This page tracks a search through 13 crystals that contain tellurium for a Fermi velocity of 8.0 ×10⁵ m/s within 0.2 ×10⁵ m/s, with each candidate calculated separately in SIESTA at the LDA level. The table below collects the mean nearest-neighbour distance for every candidate, taken from earlier calculations.

\begin{tabular}{lr}
\hline
candidate & mean nearest-neighbour distance (Å) \\
\hline
CdTe (rock salt) & 2.98 \\
ZnPbTe2 (R-3m) & 2.95 \\
CdCoTe2 (R3m) & 2.53 \\
PdTe (R-3m) & 2.62 \\
IrTe2 (CdI2 type) & 2.66 \\
NiTe (NiAs type) & 2.60 \\
HgSnTeSe (R3m) & 2.92 \\
GaAgTeSe (Cm) & 2.65 \\
GaAgTeSe (R3m) & 2.55 \\
ZnCoTe2 (R3m) & 2.46 \\
InTe (CsCl type) & 3.28 \\
PtTe (R-3m) & 2.62 \\
Hg2TeS (P4/mmm) & 2.85 \\
\hline
\end{tabular}

Earlier results for crystals that contain tellurium show that those with a larger mean nearest-neighbour distance mostly have a higher Fermi velocity, and this guides which candidate to try next.

For Hg2TeS, the first candidate, the calculation yields 6.9 ×10⁵ m/s. Because the result is too low, we choose CdTe next, whose mean nearest-neighbour distance of 2.98 Å is larger. Its value is 6.0 ×10⁵ m/s. For CdTe the result went away from the target despite its mean nearest-neighbour distance, a reminder that the rule of thumb is only rough. The search continues. Because the result is too low, we choose InTe next, whose mean nearest-neighbour distance of 3.28 Å is larger. Its value is 8.1 ×10⁵ m/s. This crystal meets the tolerance, and the search closes after three runs.